The share of Hf replaced by Sc at which the heat capacity at 300 K of HfN (rock salt) reaches 19.80 J/(K·mol of atoms) within 0.08 J/(K·mol of atoms) is sought. It is determined by PBEsol calculations with Quantum ESPRESSO. Runs are restricted to 0, 25, 50, 75 and 100 %, and no other settings can be used.

The first run, at 50 %, gives 19.28 J/(K·mol of atoms).

This is too low, and the direction is not yet known, so a second run is made at 25 %. It gives 19.57 J/(K·mol of atoms).

A straight line through the last two runs reaches the target at about 5 %. The nearest available setting is 0 %, which gives 19.95 J/(K·mol of atoms).

No setting meets the target. The target of 19.80 J/(K·mol of atoms) lies between the results for the neighbouring settings 0 % and 25 %, but neither result is within the tolerance. The closest is 0 %, with 19.95 J/(K·mol of atoms). A straight-line interpolation between the two reaches the target at about 10 %.